At which pressure does Ni6Ge2P (P-62m) have a lattice parameter a of 6.072 Å, to within 0.002 Å? We address this with PBEsol calculations in Quantum ESPRESSO. The set of possible settings was limited to 0, 2, 4 and 6 GPa.

A first calculation at 0 GPa returns 6.099 Å. The result so far is too high. It is known that pressure usually shortens the lattice parameters. The next run therefore uses 4 GPa. It gives 6.071 Å. This is close enough to the target value of 6.072 Å. The search therefore ends. By interpolation, the setting for exactly 6.072 Å is about 3.86 GPa.